We are looking among 8 crystals of space group P6_3mc for one with a density of states near the Fermi level of 0.08 states/eV per atom, give or take 0.02 states/eV per atom. Candidates are calculated one by one with rev-vdW-DF2 in Quantum ESPRESSO. The mean atomic mass of each candidate is already known and is listed below.

| candidate | mean atomic mass (u) |
|---|---|
| SnTe2 | 124.64 |
| SnS | 75.38 |
| NbTeSe | 99.83 |
| WS2 | 82.65 |
| MoPI | 84.61 |
| ReSeS | 99.08 |
| ReTeS | 115.29 |
| TiTe2 | 101.02 |

Within crystals of space group P6_3mc, the density of states near the Fermi level is mostly higher when the mean atomic mass is higher, based on earlier results. We lean on that here.

1. We start with ReSeS. Its density of states near the Fermi level is 0.75 states/eV per atom.
2. Since the value is too high, we try SnS, which has a lower mean atomic mass of 75.38 u. Result: 0.08 states/eV per atom.

Done. SnS gives 0.08 states/eV per atom, close enough to 0.08 states/eV per atom, and it took two runs.